Suppose we want the work function of Ta2GaC (P6_3/mmc) to be 4.43 eV, within 0.01 eV. At which thickness of a film with (10-10) faces does this happen? We find out through calculations with PBEsol, run in VASP. Only 5.4, 8, 10.7 and 13.4 Å are available as settings for the runs, and any answer must be chosen from among them.

The first run is made at 10.7 Å and gives a value of 4.29 eV. The value is below the target. Since one run does not show the direction, we try 5.4 Å next and get 4.43 eV. The result lies within the tolerance, which means the search is finished. Reaching 4.43 eV took two runs.